This search asks at which biaxial strain in the (100) plane CsClO3 (Pmn2_1) reaches a band gap of 5.417 eV, within 0.006 eV. VASP with PBE supplies the values. The available runs use 0, +1.5, +3 and +4.5 %, and nothing lies in between.

A first run at 0 % returns 5.342 eV.
The search starts at the end of the available range, but the value there is too low. As a result, every remaining candidate lies on one side, and +1.5 % comes next. It yields 5.377 eV.
The last two runs, joined by a straight line, point to about +3.2 %. At +3 %, the nearest available setting, we find 5.418 eV.
This meets the target of 5.417 eV within the tolerance, after three runs in total.

We now gather the runs described so far into one table, keeping the order in which they are carried out.

| strain (%) | band gap (eV) |
|---|---|
| 0 | 5.342 |
| 1.5 | 5.377 |
| 3 | 5.418 |